Task: find the strain along [001] under uniaxial stress at which the band gap of AlGa2In2As5 (Cm) reaches 0.169 eV, within 0.004 eV. Calculations with PBE+D3 in GPAW answer this. The crystal structures were relaxed beforehand with r2SCAN. At 0, +0.5, +1 and +1.5 % a run is possible, and at no other setting.

Run one: +1 %, giving 0.197 eV. Too high so far. With a single point the direction is unknown, so +1.5 % is tried next, giving 0.168 eV. This lies within the tolerance. Done in two runs.